The lattice parameter a should be 3.48 Å, within 0.01 Å. Candidates: 10 crystals of space group P3m1 that contain phosphorus, calculated in turn with TPSS in VASP 6.6.1. Each candidate's mean atomic mass is known in advance, as follows:

```
candidate  mean atomic mass (u)
MgHg2AsP                    106
Al2GaAs2P                    51
Ga6SbP5                      58
Al2GaAsP2                    43
Al6SbP5                      37
In6SbP5                      80
Al2InAsP2                    51
MgCd2AsP                     71
AlB2AsP2                     31
GaInAsP                      73
```

The choice of candidates follows a trend seen earlier for crystals of space group P3m1 that contain phosphorus. Those with a higher mean atomic mass mostly have a larger lattice parameter a.

1. The search starts at MgCd2AsP, which gives a lattice parameter a of 4.26 Å.
2. Too high, so a crystal with a lower mean atomic mass is next: AlB2AsP2 (mean atomic mass 31 u). It gives 3.48 Å.

The result is close enough to 3.48 Å, and the search ends with this crystal.